### Tuning the density of GaInP2 (P-4m2) through the biaxial strain in the (001) plane

The question is at what biaxial strain in the (001) plane the density of GaInP2 (P-4m2) equals 4.44 g/cm³, give or take 0.01 g/cm³. Each run is a PBE calculation in VASP 6.6.1. Only a fixed set of settings can be run here: -2, -1, 0, +1 and +2 %.

The search begins at 0 %, with a result of 4.35 g/cm³.
We are too low at the moment. Since stretching a crystal usually lowers its density, -2 % is the sensible next step. It comes out at 4.44 g/cm³.
Close enough to the target of 4.44 g/cm³. The search ends after two runs.